## Matching a wanted band gap in GeSnSe2S2 (single layer) by changing the biaxial strain in its plane

The question is at which biaxial strain in its plane the band gap of GeSnSe2S2 (single layer) reaches 0.27 eV, within 0.01 eV. I answer it with PBEsol calculations in GPAW 26.7.0. Keep in mind that the setup allows -1.2, 0, +1.2 and +2.4 % and nothing else.

The first run, at -1.2 %, gives 0.17 eV. A value below the target came from the very first run, which used an extreme setting. Only the settings on the opposite side are left, and 0 % is tried next, giving 0.22 eV.

From the last two runs, a linear estimate gives about +1.2 %. The nearest available setting is +1.2 %, and there I get 0.27 eV. This meets the target 0.27 eV within the tolerance, so no further runs are needed.

The table below lists all the runs I describe above, in the order I ran them.

\begin{tabular}{lr}
\hline
strain (\%) & band gap (eV) \\
\hline
-1.2 & 0.17 \\
0 & 0.22 \\
1.2 & 0.27 \\
\hline
\end{tabular}